Goal: a band gap of 2.973 eV, within 0.200 eV, among 10 crystals that contain tantalum. The band gap comes from HSE06 calculations in the unnamed plane-wave code, one candidate at a time. Structural relaxation was done beforehand with PBEsol. Each candidate's mean atomic mass is already available and appears in the table below.

```
candidate	mean atomic mass (u)
Sr3TaIn3Si2O14 (P321)	46.45
KLiTa2O6 (R3)	50.39
MgTiTa2O8 (P2)	46.84
KNaTa2S6 (P4/mmm)	61.63
TaTeS (F-43m)	113.54
Ta3VO10 (Pm)	53.84
TaCrN2 (Cm)	65.24
LiTaF3 (P6_3/mmc)	48.98
Ba2TaBiO6 (P4/mmm)	76.06
K2TaNbO6 (I4mm)	44.80
```

The choice is guided by earlier results for crystals that contain tantalum. In these, crystals with a higher mean atomic mass mostly have a smaller band gap.

The calculation for TaTeS, the first candidate, gives 0.000 eV. The value falls short, so I move to Ba2TaBiO6, where the mean atomic mass is lower (76.06 u). It gives 0.000 eV. The result is below the target. I turn to a crystal with a lower mean atomic mass, MgTiTa2O8 (46.84 u), which gives 4.435 eV. The last two results, on a straight line, call for a mean atomic mass near 56.47 u. Ta3VO10 comes closest with 53.84 u and gives 2.910 eV. This is the crystal that was looked for, so the search ends here.